# A hunt through crystals of space group P-4m2 for a given transverse speed of sound

Among 14 crystals of space group P-4m2, we seek one whose transverse speed of sound is 3.36 km/s, within 0.08 km/s. Calculations with PBEsol in GPAW check the candidates one at a time.

One property is known from the start: the mean atomic mass. The table lists it for every candidate.

| candidate | mean atomic mass (u) |
|---|---|
| GaAlAs2 | 62 |
| GaAgTe2 | 108 |
| SiGe3 | 61 |
| CsKMgSe2 | 71 |
| Cd2TeSe | 108 |
| SiSnC2 | 43 |
| NaLiHgTe2 | 97 |
| Hg4Te3Se | 158 |
| Si7Ge8Sn | 56 |
| AlInBi2 | 140 |
| CsKCdSe2 | 88 |
| AlInP2 | 51 |
| Zn2TeS | 73 |
| Ga3InAs4 | 78 |

The choice follows a trend seen in earlier results for crystals of space group P-4m2. In these crystals, the transverse speed of sound mostly falls as the mean atomic mass rises. A higher mean atomic mass usually means a lower transverse speed of sound.

CsKMgSe2 comes first. It gives 1.58 km/s. That falls short. Next is SiSnC2, whose mean atomic mass is lower at 43 u. The calculation yields 4.71 km/s. A linear estimate points to a mean atomic mass near 55 u. The nearest remaining candidate is Si7Ge8Sn, with 56 u. Its result is 3.53 km/s. A linear estimate puts the ideal mean atomic mass at about 58 u. Among those left, SiGe3 is nearest with 61 u. It gives 3.38 km/s. That is close enough to 3.36 km/s. The search among the crystals ends here.